Which biaxial strain in the (001) plane brings the strain normal to the plane of NbGa2Ni9 (P4/mmm) to its target value

We have been determining, by calculation with PBEsol in VASP, which biaxial strain in the (001) plane gives NbGa2Ni9 (P4/mmm) a strain normal to the plane of 1.270 % to within 0.200 %. The calculations could only be carried out at -2, -1, +1 and +2 %, so the answer has to be read from these settings.

The search opened with a run at +2 %, which gave -2.518 %.

The value obtained so far was too low, and since a crystal that is stretched in a plane usually gets thinner across it, the search moved to -1 %, which gave 1.245 %.

That is close enough to the target of 1.270 %, and no further runs were needed.